Which of the 12 films that contain oxygen has an ionisation energy of 6.0 eV, within 0.1 eV, is found by calculating candidates in turn with r2SCAN in the unnamed plane-wave code. The geometries come from an earlier relaxation with PBE. Previous calculations provide the band gap of all candidates. They are collected in the following table.

| candidate | crystal structure | film | band gap (eV) |
|---|---|---|---|
| ZnO(10-10) | – | 14 Å, Zn at the surface | 1.208 |
| SrMgO2(001) | Pnma | 17.1 Å | 3.298 |
| MgTiO3(11-20) | R-3 | 7.6 Å | 3.152 |
| Mg2ZnO3(001) | Immm | 4.5 Å | 0.900 |
| HfO2(001) | P2_1/c | 7.9 Å | 4.750 |
| MgCd3O4(010) | Cm | 8.9 Å | 1.305 |
| AlInO3(11-20) | R3m | 6.6 Å | 2.058 |
| TiTaO4(110) | I4_1md | 9.5 Å | 0.286 |
| BaAu2PbO4(010) | C2/m | 7.6 Å | 0.334 |
| TiWO5(100) | Pmn2_1 | 7.6 Å | 2.546 |
| RbLuSO(11-20) | R3m | 3.7 Å | 3.342 |
| Na5La3Sm2O10(110) | – | 8 Å, Sm at the surface | 1.006 |

For films that contain oxygen, earlier results indicate that the ionisation energy is mostly higher where the band gap is larger. The choice of candidates follows this trend. We start with BaAu2PbO4(010). The result is 5.0 eV. Since the value is below the target, we move to a larger band gap and take MgCd3O4(010), whose band gap is 1.305 eV. The result is 6.0 eV. The tolerance is met, and the search ends with this crystal.